Here the goal is a Debye temperature of 591 K, to within 20 K, among 13 crystals that contain yttrium. I did the calculations one by one with PET-OMat-S in UPET 0.3.1. From earlier calculations I already had the mean nearest-neighbour distance of each candidate:

| candidate | mean nearest-neighbour distance (Å) |
|---|---|
| LiYS2 (R-3m) | 2.73 |
| YAlIn2N4 (Cm) | 2.05 |
| Y3Sc2AlN6 (P2/m) | 2.28 |
| Y2Ni2Ge (Immm) | 2.65 |
| GdY (R-3m) | 3.58 |
| YPd3 (Cu3Au type) | 2.92 |
| YSb (rock salt) | 3.10 |
| YSc3InN5 (Cmmm) | 2.27 |
| YCdGe (P6_3/mmc) | 2.88 |
| YAuSe2 (P3m1) | 2.70 |
| YAl3Ga2N6 (Cm) | 1.94 |
| YScIn2N4 (Fmmm) | 2.32 |
| ErYCdHg (F-43m) | 3.22 |

Among crystals that contain yttrium, a larger mean nearest-neighbour distance has mostly gone with a lower Debye temperature in earlier results. I relied on that when picking candidates.

I began with YAuSe2. Its Debye temperature comes out at 136 K. That is too low. The next candidate has a smaller mean nearest-neighbour distance. It is YAlIn2N4, at 2.05 Å, and it gives 415 K. The value is too low, so YAl3Ga2N6 is tried next for its smaller mean nearest-neighbour distance of 1.94 Å. It gives 604 K. This is the one, and the search ends here.